The maximum zone-centre phonon frequency without LO shift of ScInN2 (P4/mmm) should come to 513.4 cm⁻¹, within 0.7 cm⁻¹. Runs with PBEsol in the unnamed plane-wave code search for the strain along [110] under uniaxial stress that gives it. Settings are limited to 0, +1.2, +2.4 and +3.6 %.

The search starts at 0 %, which gives 508.0 cm⁻¹. The opening run took the outermost setting and fell short of the target. This leaves a single direction open. Moving to +1.2 % gives 513.2 cm⁻¹. The target, 513.4 cm⁻¹, is reached within tolerance, so the search ends here after two runs.